Screening crystals that contain magnesium by band gap

Using PBE in VASP, we calculate the band gap of 14 crystals that contain magnesium one after another until one reaches 2.283 eV within 0.090 eV. The table below lists the mean nearest-neighbour distance of each candidate from earlier calculations.

| candidate | structure | mean nearest-neighbour distance (Å) |
|---|---|---|
| MgCd5Te3Se2S | Cm | 2.68 |
| Mg4Te2SeS | P4mm | 2.66 |
| MgZn5Hg2Te8 | P3m1 | 2.72 |
| MgSnO3 | Pnma | 2.05 |
| SrMg2Bi2 | P-3m1 | 3.06 |
| Mg4CdS5 | R3m | 2.47 |
| MgIr2Sn | Heusler | 2.76 |
| Mg3ZnSe3S | Cm | 2.49 |
| Mg2SiSn2O8 | C2/m | 1.93 |
| MgAl | Imma | 2.99 |
| Mg3Zn2CdO6 | Pm | 2.00 |
| Mg2WMoO8 | C2 | 1.86 |
| MgSc4ZnN4F4 | F-43m | 2.06 |
| Mg2Zn2TeSe3 | Fmm2 | 2.55 |

Earlier results for crystals that contain magnesium show that those with a larger mean nearest-neighbour distance mostly have a smaller band gap, and this trend guides the choice among the candidates. Starting with MgSc4ZnN4F4, we find a band gap of 1.849 eV. Since the result is too low, the next candidate has a smaller mean nearest-neighbour distance. For Mg2WMoO8 (1.86 Å), we obtain 3.343 eV. A linear estimate from the last two points suggests a mean nearest-neighbour distance near 2.00 Å. The closest remaining candidate is Mg3Zn2CdO6, at 2.00 Å, giving 1.208 eV. The straight line through the last two results meets the target at a mean nearest-neighbour distance of about 1.93 Å, so Mg2SiSn2O8, with 1.93 Å, comes next. It gives 2.236 eV. This crystal is the one sought, and the search ends.